The question is which biaxial strain in its plane brings the mean nearest-neighbour distance of InBiSb4Te3Se6 (single layer) to 2.785 Å, within 0.003 Å. Calculations with PET-MAD-S 1.6 in UPET answer it. Runs are possible only at 0, +1.2, +2.4 and +4.8 %.

The first run, at 0 %, gives 2.838 Å. The first setting lay at the edge of the range. The resulting value was too high. The search could only continue in one direction. It continued with +1.2 %. The value there is 2.829 Å. The value improved but still misses the target. The search moves on to +4.8 % and gets 2.776 Å. The runs at +1.2 % and +4.8 % bracket the target. So +2.4 %, in between, comes next. It gives 2.784 Å. This meets the target of 2.785 Å within the tolerance. The search stops after four runs. Exactly 2.785 Å corresponds to about +2.37 %, by interpolation between runs.

Run log, in order of execution:

| strain (%) | mean nearest-neighbour distance (Å) |
|---|---|
| 0 | 2.838 |
| 1.2 | 2.829 |
| 4.8 | 2.776 |
| 2.4 | 2.784 |